Among 10 point defects in crystals that contain antimony, I looked for one with a defect formation energy of 3.209 eV, within 0.100 eV, calculating the defect formation energy with PBE in VASP 6.6.1 for one candidate at a time. As a starting point, here are the maximum shifts of a host atom of the candidates from earlier calculations.

| candidate | crystal structure | defect | max. shift of a host atom (Å) |
|---|---|---|---|
| GaIn3Sb2As2 | R3m | In vacancy (next to 3 As and 1 Sb), cell of 31 atoms | 0.57 |
| Ga4SbAs3 | P-43m | Ga-on-As antisite, cell of 32 atoms | 0.11 |
| SnBiSbTe4 | – | Te vacancy (next to 3 Bi and 3 Sn), sheet, cell of 27 atoms | 0.29 |
| SrHfCu2Sb4 | P4mm | O interstitial, cell of 33 atoms | 0.42 |
| Al3Sb2As | P-4m2 | Sb vacancy (site 3 of 3), cell of 23 atoms | 1.16 |
| La2CuAgSb4 | P-4m2 | Sb vacancy (site 2 of 3), cell of 31 atoms | 0.06 |
| Al3SbAsP | P3m1 | As-on-P antisite, cell of 24 atoms | 0.07 |
| CsSb2S4 | P-1 | Sb vacancy (site 2 of 2), cell of 27 atoms | 1.41 |
| Bi2Sb2Te3Se3 | – | Te-on-Se antisite (next to 1 Bi and 2 Sb), sheet, cell of 20 atoms | 0.06 |
| Mg3Sb2 | P-3m1 | Sb vacancy, cell of 29 atoms | 0.48 |

Among point defects in crystals that contain antimony, a larger maximum shift of a host atom has mostly gone together with a higher defect formation energy in earlier results, and this guided the search.

The first candidate was the Te-on-Se antisite in Bi2Sb2Te3Se3, for which the defect formation energy came out as 0.130 eV.

That is too low, so I took a crystal with a larger maximum shift of a host atom next: the Sb vacancy in Al3Sb2As, with a maximum shift of a host atom of 1.16 Å. It gave 3.259 eV.

This is the crystal I was looking for, so the search ends here.